This search covers 13 sheets that contain molybdenum. The aim is a work function of 4.92 eV, within 0.07 eV, calculated with r2SCAN in GPAW 26.7.0, one crystal after another.

Earlier calculations supply the mean nearest-neighbour distance of the candidates. They appear in the following table.

```
candidate  mean nearest-neighbour distance (Å)
TaMoTe4                                   2.75
NbMoS4                                    2.43
NbMoSe4                                   2.55
WMoTe4                                    2.72
ReMoSe4                                   2.51
TaMoS4                                    2.43
TiNbMoS6                                  2.42
TaMoSe4                                   2.56
MoTeS                                     2.52
Ti2MoS6                                   2.41
VMoS4                                     2.37
Nb2MoS6                                   2.43
MoSe2                                     2.53
```

Earlier results for sheets that contain molybdenum show that those with a larger mean nearest-neighbour distance mostly have a smaller work function. This guides the choice of candidates. The calculation for NbMoS4, our first pick, gives 6.20 eV. We need a lower value and turn to TaMoSe4, with a larger mean nearest-neighbour distance of 2.56 Å. It returns 5.61 eV. Linear estimate: a mean nearest-neighbour distance of about 2.71 Å. Nearest remaining candidate: WMoTe4 (2.72 Å). Result: 4.67 eV. The search ends with no match after three runs. Judging by the results and the guiding rule, the wanted mean nearest-neighbour distance lies between 2.56 Å and 2.72 Å, but the untried candidates offer nothing there. The best result remains 4.67 eV for WMoTe4.